## Which of the crystals of space group Pmm2 reaches the target density

Which of 11 crystals of space group Pmm2 reaches a density of 4.555 g/cm³ within 0.200 g/cm³? We answer this by calculating each candidate in turn with PET-MAD-S 1.6 in UPET.

Each candidate comes with a known mean atomic mass, listed below.

```
candidate      mean atomic mass (u)
Al3InAsP3                        45
ScAuSn2O6                        58
Zn2Hg2SeS3                       88
SnPbSe2                         121
Al6SbP5                          37
ZnSiSbP                          62
Cs2Pb2I3Br3                     130
Al4As3P                          45
AlGaIn2Sb2As2                    90
Si7Sn                            39
Zn5Cd3                           83
```

Earlier results for crystals of space group Pmm2 show that those with a higher mean atomic mass mostly have a higher density. This guides the choice of candidates. We begin with Si7Sn, which gives 3.009 g/cm³. Too low. The next candidate, ZnSiSbP, has a higher mean atomic mass (62 u) and yields 4.469 g/cm³. It is the crystal the search is after, so no further candidate is checked.